# The strain along [001] under uniaxial stress required for a target density in NiAs2 (C2/c)

At which strain along [001] under uniaxial stress does NiAs2 (C2/c) attain a density of 6.692 g/cm³, to within 0.006 g/cm³? This was determined from PBEsol calculations performed with VASP 6.6.1. Calculations are available only at the following settings: 0, +1, +2 and +3 %.

The first setting, 0 %, gives a value of 6.766 g/cm³.

It is known that stretching a crystal usually lowers its density. As the value so far was too high, the search moved to +2 %, where the result was 6.708 g/cm³.

Drawing a straight line through the two most recent runs gives an estimate of about +2.6 %. The nearest setting available is +3 %, which yields 6.680 g/cm³.

The search ends without a setting that meets the tolerance. The target of 6.692 g/cm³ falls between the results obtained at +2 % and +3 %, which are adjacent among the available settings. The nearest value, 6.680 g/cm³, belongs to +3 %. A straight line between the two results would reach the target at about +2.6 %.

The complete set of runs is given in the following table, ordered as they were performed.

```
strain (%)	density (g/cm³)
0	6.766
2	6.708
3	6.680
```